This exercise finds the strain along [001] under uniaxial stress giving Ga2InAs3 (Imm2) a volume per atom of 24.61 Å³, within 0.02 Å³. All runs are GFN1-xTB calculations in tblite 0.8.0. The calculations can be set up for the following settings and no others: 0, +1.5, +3 and +4.5 %.

We start at 0 % and obtain 24.40 Å³. It is known that stretching a crystal usually gives it more volume. The value so far is too low, so the next run uses +1.5 %, with a result of 24.50 Å³. The last two runs define a line that meets the target near +3.1 %. Running at +3 %, the nearest setting, gives 24.60 Å³. The deviation from the target of 24.61 Å³ is within the tolerance, so no further runs are needed.

Below, the runs described above are listed in the order they were made.

| strain (%) | volume per atom (Å³) |
|---|---|
| 0 | 24.40 |
| 1.5 | 24.50 |
| 3 | 24.60 |